### Which of the crystals of space group P3m1 has the wanted c-axis lattice thermal conductivity at 300 K

Which of 13 crystals of space group P3m1 has a c-axis lattice thermal conductivity at 300 K of 70.56 W/(m K), within 2.00 W/(m K)? The c-axis lattice thermal conductivity at 300 K is calculated with PET-OMat-S in UPET, one candidate at a time. The following table gives the known mean atomic mass for each candidate.

| candidate | mean atomic mass (u) |
|---|---|
| MgZnSe2 | 61.91 |
| ZnCd3Te4 | 114.13 |
| Al3GaIn2Sb6 | 92.57 |
| Mg2ZnCdTe4 | 92.10 |
| Ga2InAsP2 | 65.19 |
| YAlN2 | 35.98 |
| InAlN2 | 42.45 |
| MgZnO2 | 30.42 |
| AlIn5Sb3As3 | 99.26 |
| AlGa2Sb2P | 73.49 |
| MgZn5Se2S4 | 53.12 |
| BaMg2AsP | 58.37 |
| GaAl3N4 | 25.84 |

Among crystals of space group P3m1, a higher mean atomic mass mostly goes with a lower c-axis lattice thermal conductivity at 300 K, according to earlier results. We use this to choose the next candidate.

Our first choice is Ga2InAsP2, and its c-axis lattice thermal conductivity at 300 K is 24.75 W/(m K). Too low. A lower mean atomic mass should help, so the next candidate is GaAl3N4, with a mean atomic mass of 25.84 u. It gives 71.63 W/(m K). This is the crystal we were looking for, so the search ends here.